### Finding the biaxial strain in the (100) plane that gives Al2In2Sb3As (Pmm2) a chosen band gap

We want to know at which biaxial strain in the (100) plane the band gap of Al2In2Sb3As (Pmm2) comes to 0.23 eV, allowing a deviation of 0.01 eV. Calculations with PBE in Quantum ESPRESSO give the answer. For the structure relaxation, PBEsol was used, which is not the method behind the values shown here. You may choose only among -1.6, -0.8, 0 and +0.8 %, since no other settings can be run.

The first run, at 0 %, gives 0.36 eV.

This is too high, and a single run does not show which way to go. So a second run is made at -1.6 %. It gives 0.46 eV.

That step moved away from the target. We therefore go to the other side, to +0.8 %, which gives 0.23 eV.

That is close enough to 0.23 eV, and no further runs are needed.